**Crystals that contain zinc: finding a match for a target minimum direct gap**

Goal: find, among 8 crystals that contain zinc, a crystal with a minimum direct gap of 3.32 eV, within 0.08 eV. We run HSE06@PBE in GPAW 26.7.0 on one candidate at a time. For the structures, we started from ones relaxed with PBE.

The table below gives the mean atomic mass for all candidates, known in advance.

```
candidate   structure  mean atomic mass (u)
ZnBeSe2          P3m1                    58
ZnCdPb6Se8       P2/m                   128
Zn2SiGeN4        P2_1                    36
ZnCd2Te3        I-4m2                   112
Zn4SeS3          P3m1                    55
ZnSnCl6           R-3                    50
ZnCdGe2O6          R3                    42
Li2ZnSnS4       I-42m                    41
```

Here's a helpful pattern: among crystals that contain zinc, the mean atomic mass and the minimum direct gap tend to move in opposite directions. A higher mean atomic mass mostly means a smaller minimum direct gap.

Our first calculation is for ZnBeSe2, and it gives 3.13 eV.

Since the result is below the target, we pick ZnSnCl6 with its lower mean atomic mass of 50 u. That gives 2.82 eV.

So ZnSnCl6 took us further from the target, even though mean atomic mass said otherwise. Mean atomic mass is only a rough guide, and the search continues. Since the result is below the target, we pick Zn2SiGeN4 with its lower mean atomic mass of 36 u. That gives 3.94 eV.

A straight line through the last two results puts the target at a mean atomic mass of about 44 u. The closest remaining candidate is ZnCdGe2O6, at 42 u, and it gives 3.36 eV.

That's within the tolerance of the target, so we have found our crystal.